### Finding the strain along [0001] under uniaxial stress that gives YCuO2 (P6_3/mmc) the wanted volume per atom

To find out at which strain along [0001] under uniaxial stress the volume per atom of YCuO2 (P6_3/mmc) equals 14.92 Å³ within 0.01 Å³, a series of PBEsol+U runs was made in VASP. The available runs cover -1.6, -0.8, 0, +0.8 and +1.6 %, and nothing in between or beyond.

We start at 0 %, which gives 14.95 Å³.

The value so far is too high. Since stretching a crystal usually gives it more volume, the next setting to try is -0.8 %, which gives 14.92 Å³. That result is within the tolerance, which ends the search.